Matching a wanted density of states near the Fermi level across sheets that contain tantalum

Which of 10 sheets that contain tantalum has a density of states near the Fermi level of 0.383 states/eV per atom within 0.020 states/eV per atom? Density of states near the Fermi level is calculated one candidate at a time with rev-vdW-DF2 in VASP.

Earlier calculations give the mean nearest-neighbour distance of each candidate:

```json
[
  {"candidate": "TaMoSe4", "form": "2 layers", "mean nearest-neighbour distance (Å)": 2.565},
  {"candidate": "TaMoS4", "form": "2 layers", "mean nearest-neighbour distance (Å)": 2.431},
  {"candidate": "Ta2Te", "form": "2 layers", "mean nearest-neighbour distance (Å)": 2.883},
  {"candidate": "TaMoTe4", "form": "single layer", "mean nearest-neighbour distance (Å)": 2.751},
  {"candidate": "ZrHfTaS6", "form": "2 layers", "mean nearest-neighbour distance (Å)": 2.502},
  {"candidate": "TaSnSe4", "form": "single layer", "mean nearest-neighbour distance (Å)": 2.627},
  {"candidate": "TiTaSnS6", "form": "2 layers", "mean nearest-neighbour distance (Å)": 2.421},
  {"candidate": "TaSnSe2S2", "form": "2 layers", "mean nearest-neighbour distance (Å)": 2.535},
  {"candidate": "HfTaSe2S2", "form": "2 layers", "mean nearest-neighbour distance (Å)": 2.532},
  {"candidate": "Ta2PdS6", "form": "2 layers", "mean nearest-neighbour distance (Å)": 2.411}
]
```

In earlier results for sheets that contain tantalum, mean nearest-neighbour distances and densities of states near the Fermi level mostly rise together: a larger mean nearest-neighbour distance usually means a higher density of states near the Fermi level. This guides the choice. First candidate: HfTaSe2S2, 0.360 states/eV per atom. Below the target, so a larger mean nearest-neighbour distance is tried next. TaSnSe2S2, at 2.535 Å, gives 0.392 states/eV per atom. Match found after two runs: this crystal meets 0.383 states/eV per atom within tolerance.